The aim is to find the share of Hf replaced by V at which Hf4CN (Cmmm) has a distance to the site's neighbours of 2.2588 Å, within 0.0100 Å. Each run is a PBE calculation in Quantum ESPRESSO. Runs can only be done at 0, 6.25, 12.5 and 25 %.

A first run at 25 % gives 2.0546 Å. The first result, from a setting at the edge of the range, falls short of the target. What is left lies on one side of that setting. The run with 12.5 % follows, and its result is 2.1119 Å.

The last step went the right way but not far enough. The next run, further on at 6.25 %, gives 2.1454 Å. The value moved toward the target without reaching it. The next run is further along, at 0 %, and gives 2.2623 Å. This result is close enough to the target, so no further run is needed.